The task: find the biaxial strain in the (001) plane at which PbZrO3 (P4mm) has a volume per atom of 14.38 Å³, to within 0.02 Å³. Each run is a PBEsol calculation in VASP. The choice is limited to -0.75, 0, +0.75 and +1.5 %, the only settings at which runs can be made.

A first run at 0 % gives 14.42 Å³. The current value is too high. Since stretching a crystal usually gives it more volume, we choose -0.75 %, and the result is 14.33 Å³. No setting hits the target. The neighbours -0.75 % and 0 % give results on either side of 14.38 Å³, but neither is within the tolerance. The closer one is 0 %, with 14.42 Å³. A straight line between the two reaches 14.38 Å³ at about -0.33 %.